**Screening crystals that contain tellurium by bulk modulus**

Which crystal, of 15 crystals that contain tellurium, reaches a bulk modulus of 55 GPa, within 1 GPa? Candidates are calculated singly with PET-OMAD-S in UPET.

From earlier calculations, the mean nearest-neighbour distance is known for every candidate:

| candidate | mean nearest-neighbour distance (Å) |
|---|---|
| Zn6Te3SeS2 (P-4m2) | 2.453 |
| Cd2Pb3Te5 (C2/m) | 3.063 |
| Tl2Bi2TeSe3 (Cm) | 3.015 |
| AlGaTeS2 (Cc) | 2.339 |
| Cd6TeSe2S3 (P31m) | 2.568 |
| Cd2TeSe (R3m) | 2.679 |
| ZnHgTeSe (R3m) | 2.591 |
| MgZn2TeSe2 (P3m1) | 2.485 |
| MgZnCd2Te4 (Pm) | 2.718 |
| HgCdTe2 (R3m) | 2.816 |
| ZnCd4HgTe6 (Pm) | 2.753 |
| ZnBeTeSe (R3m) | 2.325 |
| In2Au2Te3S (C2) | 2.547 |
| Zn2TeSe (P-4m2) | 2.507 |
| Be5CdTe6 (P31m) | 2.458 |

In earlier results for crystals that contain tellurium, mean nearest-neighbour distance and bulk modulus mostly move in opposite directions. A candidate with a larger mean nearest-neighbour distance is therefore expected to have a lower bulk modulus. The search starts with MgZn2TeSe2, which gives 51 GPa. The last result is too low. A smaller mean nearest-neighbour distance points to Zn6Te3SeS2 (2.453 Å), which gives 58 GPa. The result exceeds the target, so a crystal with a larger mean nearest-neighbour distance follows. Be5CdTe6, with 2.458 Å, gives 54 GPa. The result lies within the tolerance, so this is the crystal being sought.